Calculations with LDA in VASP, made for one candidate at a time, are to find which of 10 oxygen-doped crystals has a substitution energy of -1.89 eV, within 0.20 eV. From earlier calculations, the distances to the site's neighbours of the candidates are as follows.

| candidate | crystal structure | defect | mean distance to neighbours (Å) |
|---|---|---|---|
| HfTaN2 | P-6m2 | O-doped, cell of 36 atoms | 2.243 |
| Al2PN | P3m1 | O-doped, cell of 36 atoms | 2.157 |
| TaNbVN3 | P3m1 | O-doped, cell of 24 atoms | 2.162 |
| Ti2CN | R-3m | O-doped, cell of 28 atoms | 2.169 |
| InN | wurtzite | O-doped, cell of 36 atoms | 2.207 |
| WMoC2 | P-3m1 | O-doped, cell of 36 atoms | 2.232 |
| Hf2InC | P6_3/mmc | O-doped, cell of 32 atoms | 2.250 |
| WMo3N4 | P-6m2 | O-doped, cell of 32 atoms | 2.197 |
| TaNb2CN2 | C2 | O-doped, +2.4% biaxial strain in the (100) plane, cell of 24 atoms | 2.266 |
| Si9Ge3N16 | P1 | O-doped, cell of 28 atoms | 1.814 |

Since earlier results for oxygen-doped crystals mostly pair a larger distance to the site's neighbours with a lower substitution energy, the candidates are chosen accordingly.

1. The search starts with O-doped WMoC2, which gives -3.09 eV.
2. Too low a result calls for a smaller distance to the site's neighbours. The choice falls on O-doped Al2PN, whose distance to the site's neighbours is 2.157 Å, and it gives -1.79 eV.

It is thus the crystal that was looked for.